The question here is which of 13 crystals of three elements has a formation energy of -0.81 eV/atom, within 0.10 eV/atom, where the formation energy is calculated with PBEsol in the unnamed plane-wave code one candidate at a time. The mean atomic mass is already known for every candidate and is listed below.

| candidate | mean atomic mass (u) |
|---|---|
| Zr4SiO10 (R-3m) | 37 |
| NaLiO2 (P3m1) | 15 |
| Al4CuRu (I422) | 45 |
| GaAsO4 (P3_121) | 35 |
| Al2SbP (R3m) | 52 |
| MnInCu4 (P6_3mc) | 71 |
| HfCoB2 (I-4m2) | 65 |
| CrMoAs4 (P2/m) | 75 |
| NbVO4 (I-4m2) | 35 |
| CaHgH3 (R3c) | 49 |
| CaMgO2 (Pmn2_1) | 24 |
| Sc3GaP4 (Cm) | 41 |
| B6PN5 (P31m) | 14 |

Since earlier results for crystals of three elements show that those with a higher mean atomic mass mostly have a higher formation energy, we let the mean atomic mass guide which candidate comes next.

1. The search begins with HfCoB2, at -0.50 eV/atom.
2. That is too high, so a crystal with a lower mean atomic mass is next: Al2SbP, whose mean atomic mass is 52 u. It gives -0.27 eV/atom.
3. For Al2SbP the result went away from the target despite its mean atomic mass, a reminder that the rule of thumb is only rough. The search continues. Because the result is too high, we choose Sc3GaP4 next, whose mean atomic mass of 41 u is lower. Its value is -0.74 eV/atom.

This is the crystal we were looking for, so the search ends here, after three runs.